# Which of the films that contain lanthanum has the density of states near the Fermi level we want

Which of 11 films that contain lanthanum has a density of states near the Fermi level of 0.62 states/eV per atom, to within 0.02 states/eV per atom? To find out, the density of states near the Fermi level is calculated for one candidate at a time with LDA in CP2K.

The table that follows sets out the mean nearest-neighbour distance for each candidate, taken from earlier calculations.

| candidate | crystal structure | film | mean nearest-neighbour distance (Å) |
|---|---|---|---|
| La2Al6CoCu(100) | – | 8 Å, Co at the surface | 2.53 |
| La2Y(10-10) | – | 10 Å, Y at the surface | 3.48 |
| La2Ni2I(11-20) | P-6m2 | 8.1 Å | 2.69 |
| LaNi2P2(100) | I4/mmm | 4.0 Å | 2.31 |
| LaNi2Ge2(100) | I4/mmm | 8.3 Å | 2.42 |
| LaNi2Si(11-20) | R-3m | 8.0 Å | 2.42 |
| LaAl3Cu(100) | – | 8 Å, Cu at the surface | 2.58 |
| LaC2(001) | I4/mmm | 9.8 Å | 1.70 |
| La2Al6NiCu(100) | – | 8 Å, Ni at the surface | 2.54 |
| La3Cu4Hg2(11-20) | – | 8 Å, Cu at the surface | 2.71 |
| LaHg2(11-20) | P6/mmm | 7.5 Å | 3.03 |

Looking at earlier results for films that contain lanthanum, a larger mean nearest-neighbour distance generally comes with a higher density of states near the Fermi level. This trend, limited to films that contain lanthanum, shapes the search.

1. The search opens with La3Cu4Hg2(11-20), and the result is 0.92 states/eV per atom.
2. That is too high, so the next candidate should have a smaller mean nearest-neighbour distance: LaNi2Ge2(100), with 2.42 Å. It gives 0.65 states/eV per atom.
3. Since the value is above the target, a crystal with a smaller mean nearest-neighbour distance comes next. LaNi2P2(100), whose mean nearest-neighbour distance is 2.31 Å, yields 0.61 states/eV per atom.

That settles it: this is the crystal that meets the target of 0.62 states/eV per atom.